The aim is to find the thickness of a film with (001) faces at which AgCl (rock salt) reaches an electron affinity of 3.728 eV, to within 0.005 eV. We use PBE0@PBE calculations, run in GPAW. The geometries come from an earlier relaxation with r2SCAN. We can only run the calculation at 5.4, 10.9, 16.3 and 21.8 Å.

At 10.9 Å, the first run gives 3.779 eV.

This is above the target, and one point is not enough to show which way to move. A second run at 5.4 Å gives 3.728 eV.

This is close enough to the target of 3.728 eV, and the search ends after two runs.